Which of these 10 crystals that contain oxygen has a minimum direct gap of 5.303 eV? We accept anything within 0.090 eV and check candidates one by one with PBEsol calculations in the unnamed plane-wave code. Here is the formation energy for each candidate, known from earlier calculations:

```
candidate,structure,formation energy (eV/atom)
Hf2NbGaO8,I-4,-2.9705
Si3Sn9O16,C222,-1.7779
GaInAg2O4,C2/m,-1.1593
Ba2Ti3PbO9,P-3m1,-2.9371
WMoO6,Amm2,-2.0885
Ti2Sb2O7,Fd-3m,-2.1864
MgZn4O5,I4/mmm,-1.6414
SrTi2PbO6,Pmm2,-2.8178
Y2Si2O7,P2_1/m,-3.2969
Ba2CaTi3O9,Cmmm,-3.2039
```

Among crystals that contain oxygen, earlier results show that a higher formation energy mostly comes with a smaller minimum direct gap. This guides which candidate we try next.

Our first choice is MgZn4O5, and we get 2.465 eV. With the value below the target, Y2Si2O7 is tried next for its lower formation energy of -3.2969 eV/atom. The result is 5.324 eV. That matches the target of 5.303 eV, and we can stop after two runs.